We look among 12 crystals of two elements for one whose maximum zone-centre phonon frequency without LO shift is 676.02 cm⁻¹, to within 20.00 cm⁻¹. Each candidate is calculated separately with PBE in VASP 6.6.1. Known mean nearest-neighbour distances of the candidates, from earlier calculations:

| candidate | structure | mean nearest-neighbour distance (Å) |
|---|---|---|
| Cs2Te | antifluorite | 3.902 |
| YAl2 | cubic Laves | 2.944 |
| Fe3Si | Cu3Au type | 2.525 |
| LiI | NiAs type | 3.004 |
| Li3N | P6/mmm | 2.016 |
| SrCl2 | fluorite | 3.052 |
| OsO3 | ReO3 type | 1.887 |
| Cs2S3 | Cmc2_1 | 2.642 |
| WMo | Cmme | 2.744 |
| BAs | wurtzite | 2.080 |
| WO3 | P6/mmm | 1.919 |
| Li3La | Cu3Au type | 3.374 |

Among crystals of two elements, a larger mean nearest-neighbour distance has mostly gone with a lower maximum zone-centre phonon frequency without LO shift in earlier results, so the search uses that.

The first crystal calculated is Li3La. Result: 265.56 cm⁻¹. The value falls short. A smaller mean nearest-neighbour distance should help, so Fe3Si, at 2.525 Å. It gives 335.60 cm⁻¹. Too low. So next a crystal with a smaller mean nearest-neighbour distance: WO3, whose mean nearest-neighbour distance is 1.919 Å. It gives 947.32 cm⁻¹. Linear estimate from the last two results: a mean nearest-neighbour distance of about 2.188 Å. The closest remaining candidate is BAs (2.080 Å). Result: 685.00 cm⁻¹. So this is the crystal we were looking for.